## ZrOs2 (P6_3/mmc): in-plane stress controlled by biaxial strain in the (0001) plane

We sought the biaxial strain in the (0001) plane at which the in-plane stress of ZrOs2 (P6_3/mmc) reaches 9.20 GPa within 1.00 GPa, using r2SCAN calculations in VASP 6.6.1. Calculations are available only at the following settings: -2.4, -1.2, +1.2 and +2.4 %.

The first run, at -2.4 %, gives -12.74 GPa. It is known that more stretching needs more tensile stress. As the value so far was too low, the search moved to +1.2 %, where the result was 5.10 GPa. Drawing a straight line through the two most recent runs gives an estimate of about +2.0 %. The nearest setting available is +2.4 %, which yields 9.21 GPa. With the target of 9.20 GPa reproduced within the tolerance, the search is complete.

The following table gathers the runs described above, arranged in the order in which they were made.

| strain (%) | in-plane stress (GPa) |
|---|---|
| -2.4 | -12.74 |
| 1.2 | 5.10 |
| 2.4 | 9.21 |